### Tuning the mean nearest-neighbour distance of GeSnO2 (P4/nmm) by varying the biaxial strain in the (001) plane

At which biaxial strain in the (001) plane does the mean nearest-neighbour distance of GeSnO2 (P4/nmm) come to 2.1762 Å, within 0.0010 Å? This is found out here by a series of calculations with rev-vdW-DF2, carried out in VASP 6.6.1. It should be kept in mind that runs are possible at -1.5, -0.75, 0, +0.75 and +1.5 % and at no other settings.

At 0 %, the first run gives 2.1646 Å. A value that is too low has been obtained. As stretching a crystal usually moves its atoms apart, the next run is made at +1.5 %. This run yields 2.1794 Å. The target is enclosed by the results at 0 % and +1.5 %. For this reason +0.75 %, between them, is tried next. It gives 2.1719 Å. For the target of 2.1762 Å, the two neighbouring settings +0.75 % and +1.5 % bracket the value, but each misses it by more than the tolerance. The closest result is therefore taken: 2.1794 Å, obtained with +1.5 %. A linear estimate places the target at about +1.18 %.